We wish to know the pressure at which the mean nearest-neighbour distance of CsAgO (I4/mmm) comes to 2.282 Å, give or take 0.003 Å. Calculations with PBEsol, carried out in Quantum ESPRESSO, will settle the question. Only the settings 0, 2, 4 and 6 GPa can be computed. Intermediate values are not available.

We begin at 0 GPa and obtain 2.335 Å.
Our value is too high at this stage. Since pressure usually brings the atoms closer together, the next setting to try is 2 GPa, and it gives 2.305 Å.
From a linear estimate, about 3.5 GPa should hit the target. The closest available setting is 4 GPa, and its result is 2.283 Å.
This lies within the tolerance, so we are finished after three runs.